We now ask at which biaxial strain in the (001) plane the strain normal to the plane of YSc5InN7 (Cm) reaches 0.62 %, to within 0.10 %, and we answer this with calculations using PBEsol in Quantum ESPRESSO. The calculations, however, can be carried out only at -2, -1, +1 and +2 %, so any answer has to come from among these settings.

The first run, at +2 %, gives -1.14 %.
To correct a value that is too low, we use the fact that a crystal that is stretched in a plane usually gets thinner across it. It points to -1 % as the next setting, for which we find 0.62 %.
That falls within the tolerance, so no further runs are needed, and the search is complete after two runs.